**Matching a target mean nearest-neighbour distance among crystals that contain cadmium**

Target: a mean nearest-neighbour distance of 2.58 Å, within 0.04 Å. Candidates: 11 crystals that contain cadmium. Method: PBEsol in VASP, one calculation per candidate.

Each candidate's mean atomic mass is already available. Here they are.

\begin{tabular}{lrr}
\hline
candidate & structure & mean atomic mass (u) \\
\hline
MnCd4Se5 & R3m & 89.94 \\
CdAu & CsCl type & 154.69 \\
Ga2CdO4 & Cc & 45.12 \\
Mg8Cd2TeSeS8 & Pm & 44.12 \\
PrTl2Cd & Heusler & 165.52 \\
GaCd4CuO6 & P2/m & 56.58 \\
MgCd7Se2S6 & P3m1 & 72.59 \\
Ga2CdSe4 & I-4 & 81.11 \\
Cs2CdPbBr3Cl3 & R3m & 93.15 \\
HfCdO3 & R3c & 67.78 \\
MgZn5Cd2O8 & Pm & 44.00 \\
\hline
\end{tabular}

Earlier results for crystals that contain cadmium show that those with a higher mean atomic mass mostly have a larger mean nearest-neighbour distance, which helps guide the choice.

For the first candidate, Mg8Cd2TeSeS8, the calculated mean nearest-neighbour distance is 2.47 Å. Since the value falls short, we turn to GaCd4CuO6, with a higher mean atomic mass of 56.58 u. The result is 2.12 Å. The result for GaCd4CuO6 moved away from the target, against the rule of thumb, so mean atomic mass is not all that counts. The search goes on. Since the value falls short, we turn to Cs2CdPbBr3Cl3, with a higher mean atomic mass of 93.15 u. The result is 2.91 Å. Joining the last two results with a straight line suggests a mean atomic mass near 77.87 u. Among those left, Ga2CdSe4 is nearest with 81.11 u. It comes out at 2.45 Å. Using a linear estimate, a mean atomic mass of about 84.51 u should hit the target. The best match left is MnCd4Se5, with 89.94 u, and its result is 2.60 Å. That matches 2.58 Å closely enough, so this crystal is the one.